# Determination of the thickness of a film with (110) faces required for a given ionisation energy of SrCaPCl (P4/mmm)

This section determines, by calculation with HSE06 in VASP 6.6.1, the thickness of a film with (110) faces that gives SrCaPCl (P4/mmm) an ionisation energy of 3.79 eV to within 0.01 eV. All calculations use structures relaxed beforehand with r2SCAN. At settings other than 6.1, 9.1, 12.1 and 15.2 Å, no runs could be done.

A first run is made at 15.2 Å. It gives 3.69 eV.

The first run was made at one end of the available range of settings, and its value was too low. Only settings on one side therefore remain, and the next run, at 9.1 Å, gives 3.79 eV. This result is close enough to the target of 3.79 eV, so the search stops here, after two runs in total.